In this example, runs with PBEsol in VASP 6.6.1 are made at different settings of share of S replaced by Se until the mean nearest-neighbour distance of Sb4Te3S3 (Cm) lies within 0.01 Å of 2.80 Å. The admissible settings are 0, 33.3, 66.7 and 100 %, and no values between them are computed.

Starting at 66.7 %, the calculation gives 2.75 Å. The result falls short of the target, but from one run alone the direction of change is unknown. A second run at 100 % gives 2.80 Å. This is within the tolerance, so the search ends.